For C (diamond), we look for the pressure at which the minimum direct gap equals 5.703 eV within a tolerance of 0.006 eV. The answer is found by running PBEsol calculations in GPAW at several settings. The settings available for runs are 0, 5, 10, 15 and 20 GPa, and each run uses exactly one of them.

The initial run is made at 5 GPa and gives 5.643 eV. Being too low, this first value calls for a second run to find the direction. At 0 GPa the result is 5.613 eV. From a straight line through the previous two points, the target should lie at about 15.0 GPa. The run at 15 GPa, the closest setting available, returns 5.701 eV. As this lies within the tolerance of the target, the search ended at this point.